## Dependence of the density of ZnHgSe2 (P3m1) on pressure

This section determines the pressure at which the density of ZnHgSe2 (P3m1) equals 6.687 g/cm³ to within 0.010 g/cm³, using PBE calculations in VASP. Within the present scheme, calculations are possible exclusively at 0, 0.5, 1 and 1.5 GPa.

Starting at 0 GPa, the calculation returns 6.494 g/cm³. The current value is too low. It is known that pressure raises the density. The search therefore moves to 0.5 GPa, which yields 6.561 g/cm³. Linear estimation from the last two results places the target near 1.44 GPa. The closest setting available is 1.5 GPa, where the value is 6.687 g/cm³. With this result inside the tolerance, the search ends.